# Tuning the density of Nb6Co7 (R-3m) by biaxial strain in the (0001) plane

For Nb6Co7 (R-3m), which biaxial strain in the (0001) plane gives a density of 9.12 g/cm³ within 0.02 g/cm³? Calculations with PBEsol in VASP decide. Given: calculations can be carried out at 0, +1, +2 and +3 % and at no intermediate or further setting.

First run, at 0 %: 9.40 g/cm³. Result so far: too high. Known relation: stretching a crystal usually lowers its density. Next setting accordingly: +1 %. Value: 9.28 g/cm³. The linear estimate is about +2.3 %, and the nearest setting available is +2 %. It gives 9.17 g/cm³. Since the last step did not go far enough, the next run is further on, at +3 %. Result: 9.05 g/cm³. No setting meets the target. The neighbouring settings +2 % and +3 % give results on either side of 9.12 g/cm³, but neither lies within the tolerance. The closer is +2 %, with 9.17 g/cm³. Linear interpolation between the two results reaches the target at about +2.4 %.

The following table gives every run above, in chronological order.

| strain (%) | density (g/cm³) |
|---|---|
| 0 | 9.40 |
| 1 | 9.28 |
| 2 | 9.17 |
| 3 | 9.05 |